We look among 11 films with (100) faces that contain oxygen for an electron affinity of 2.235 eV, within 0.100 eV. The electron affinity is computed for a single candidate at a time, using WC in SIESTA 5.4.2. These calculations start from structures that were already relaxed with PBE.

For each candidate, the band gap comes from earlier calculations. They are listed here.

```
candidate       crystal structure    film  band gap (eV)
VPO4(100)                     I-4  10.5 Å           0.41
LaAlO3(100)                I4/mcm   8.1 Å           3.75
LaNbSi2O8(100)              I-4m2   3.5 Å           1.14
Al2O3(100)                   C2/m  11.6 Å           4.23
ZrO2(100)                P4_2/nmc   5.4 Å           2.62
Sr2TiSnO6(100)               I4/m  11.3 Å           2.59
VMnO4(100)                 Pmn2_1   8.6 Å           0.25
SiGeO4(100)                  Cmmm  15.3 Å           2.33
ZrHfO4(100)                  P2_1  15.3 Å           3.39
LaClO(100)                 P4/nmm  10.3 Å           4.09
HfO2(100)                P4_2/nmc   5.4 Å           2.62
```

A rule of thumb guides the next pick. In earlier results for films with (100) faces that contain oxygen, those with a larger band gap mostly have a smaller electron affinity.

Sr2TiSnO6(100) comes first. It gives 3.463 eV. The result is above the target. We turn to a crystal with a larger band gap: LaAlO3(100), at 3.75 eV. Its result is 2.324 eV. This crystal is the one that was sought, and the search stops.